The task is to find the biaxial strain in the (010) plane at which Ag3Au2PdSn2 (Pm) has a density of 11.638 g/cm³, to within 0.007 g/cm³. Calculations with PBE, run in VASP 6.6.1, are used for this. Runs can be carried out at -0.5, 0, +0.5 and +1 %, and at no other setting.

The first run, at 0 %, gives 11.688 g/cm³.

The current value is too high, and stretching a crystal usually lowers its density. Accordingly, +0.5 % is chosen next. It gives 11.643 g/cm³.

This is within the tolerance, so the search ends.